### Finding the biaxial strain in the (0001) plane that gives TaS2 (R3m) the in-plane stress we want

We want to find the biaxial strain in the (0001) plane at which TaS2 (R3m) has an in-plane stress of 4.93 GPa, give or take 0.60 GPa. To get there, we run r2SCAN+D3(BJ) in the unnamed plane-wave code. The runs are limited to -2, -1, +1 and +2 %, with nothing in between.

At -2 %, the result is -6.08 GPa. We know that more stretching needs more tensile stress. With the current value too low, the sensible next step is -1 %, and that gives -2.93 GPa. The last step went the right way but not far enough, so we go further, to +2 %. That gives 5.23 GPa. That's within the tolerance of the target, so we can stop here. For the record, interpolation between the runs puts exactly 4.93 GPa at about +1.89 %.